# Crystals that contain silicon: selection by density

Among 11 crystals that contain silicon, a crystal is sought whose density equals 4.34 g/cm³, within 0.20 g/cm³. Each candidate is calculated in turn with PBE in CP2K.

The mean atomic mass is already known for every candidate and is listed below.

| candidate | structure | mean atomic mass (u) |
|---|---|---|
| SnGeSiC | R3m | 58 |
| CoNi3Si4 | R3 | 43 |
| Si4GeSnC4 | Imm2 | 35 |
| HfNiIr2Si4 | Pm | 92 |
| ZrSi3Ge2C2 | Amm2 | 43 |
| TiSiPb2O6 | Fm-3m | 59 |
| Si2Sn | antifluorite | 58 |
| LaSi2 | I4_1/amd | 65 |
| Si7SnC8 | F-43m | 26 |
| Si3Sn | C2/m | 51 |
| RuSi | WC type | 65 |

Guided by earlier results for crystals that contain silicon, in which a higher mean atomic mass mostly came with a higher density, the search picks its candidates accordingly.

1. The search starts with RuSi, whose density is found to be 7.90 g/cm³.
2. Since the result exceeds the target, the next candidate is CoNi3Si4, with a lower mean atomic mass of 43 u. Its result is 6.37 g/cm³.
3. This is too high, so a crystal with a lower mean atomic mass comes next: Si7SnC8, whose mean atomic mass is 26 u. It gives 3.83 g/cm³.
4. A straight line through the last two results places the target at a mean atomic mass of about 29 u. Of the remaining candidates, Si4GeSnC4 comes closest (35 u), and it gives 4.44 g/cm³.

With this value inside the tolerance, the search is complete after four runs.